We screen 15 crystals that contain indium for a mean nearest-neighbour distance of 2.45 Å, with a tolerance of 0.03 Å. Each calculation uses BLYP+D3 in SIESTA and treats a single candidate.

For guidance, the known mean atomic mass of each candidate appears below.

```
candidate         mean atomic mass (u)
GaInN2 (P3m1)                     53.1
GaInP2 (P3m1)                     61.6
AlIn3N4 (Cm)                      53.4
AlIn3P4 (Cm)                      61.9
AlInCu2S4 (I-4)                   49.6
GaInAs2 (P3m1)                    83.6
AlInCu2Se4 (I-4)                  73.1
GaInSb2 (P3m1)                   107.0
AlIn3Sb4 (Cm)                    107.3
AlIn3As4 (Cm)                     83.9
GaIn3Se2S2 (R3m)                  79.5
Al2InSb3 (P3m1)                   89.0
AlInCu2Te4 (I-4)                  97.4
Al2InBi3 (P3m1)                  132.6
Al2GaInO6 (R3)                    33.5
```

The choice of candidates follows a trend in earlier results for crystals that contain indium. There, a higher mean atomic mass mostly comes with a larger mean nearest-neighbour distance.

Our first candidate, Al2InBi3, yields 2.83 Å. Since the value is above the target, we try AlInCu2Te4, with a lower mean atomic mass of 97.4 u. This gives 2.64 Å. The last two results define a straight line. It meets the target at a mean atomic mass of roughly 62.2 u. We take AlIn3P4 (61.9 u), the nearest candidate left, and obtain 2.50 Å. We draw a straight line through the last two results. It places the target near a mean atomic mass of 49.2 u. The nearest remaining candidate, AlInCu2S4 at 49.6 u, gives 2.33 Å. By a linear estimate, the target corresponds to a mean atomic mass of about 58.3 u. GaInP2, at 61.6 u, is the nearest remaining choice. It yields 2.46 Å. This lies within the tolerance, so this crystal is the one looked for.